**Solving for biaxial strain in the (11-20) plane at a prescribed band gap of SiO2 (P3_221)**

Task: find the biaxial strain in the (11-20) plane at which SiO2 (P3_221) has a band gap of 6.484 eV (tolerance 0.009 eV). Method: r2SCAN+D3(BJ), in VASP. Structures: relaxed with PBEsol before these calculations. Restriction: the setting is limited to -1.5, -0.75, 0, +0.75 and +1.5 %.

The first run is at 0 % and gives 6.526 eV.

The result exceeds the target. To find the direction, a second run is made at −0.75 %, giving 6.569 eV.

Estimate (straight line, last two runs): +0.73 %. Available setting closest to it: +0.75 %, with 6.482 eV.

That meets the target of 6.484 eV within the tolerance, so no further run is needed.